**Finding the biaxial strain in the (0001) plane that gives WSi3C4 (P3m1) the wanted volume per atom**

The question addressed here is at which biaxial strain in the (0001) plane the volume per atom of WSi3C4 (P3m1) reaches 11.10 Å³, within 0.02 Å³, and calculations with VASP 6.6.1 at the r2SCAN level are used to answer it. Because runs can be performed only at 0, +0.75, +1.5 and +2.25 %, the discussion that follows is confined to these settings.

The opening run is made at 0 % and returns 10.96 Å³.
The result so far was too low, and since stretching a crystal usually gives it more volume, the next run used +0.75 %, which gave 11.09 Å³.
Since this meets the target of 11.10 Å³ within the tolerance, the search ended here, having required two runs in all.